# Tuning the transverse speed of sound of CdTe (zinc blende) by share of Cd replaced by Zn

This section determines the share of Cd replaced by Zn for which CdTe (zinc blende) has a transverse speed of sound of 1.778 km/s, with a tolerance of 0.030 km/s. The calculations were done with VASP at the PBEsol level. Only the settings 0, 25, 50, 75 and 100 % can be run.

At 100 %, the calculated value is 2.066 km/s.

Because the first run was made at an end setting and gave a value above the target, the search can continue on one side only. The next run uses 50 % and gives 1.759 km/s. This is within the tolerance, and the search ends.